My target is a band gap of 1.41 eV for MoS2 (single layer), with a tolerance of 0.02 eV. I vary the strain along a shortest lattice vector under uniaxial stress and calculate each setting with PBE in FLEUR. My runs are restricted to -1.5, 0, +1.5 and +3 %.

My first calculation was at +1.5 %. The result is 1.54 eV. The value is too high so far. With only one point the direction is unknown, so next I calculated at -1.5 % and got 1.75 eV.

Drawing a straight line through the last two results, I estimate the target at roughly +3.4 %. I ran the closest available setting, +3 %, and got 1.41 eV. This meets the target within the tolerance, so I concluded the search after three runs.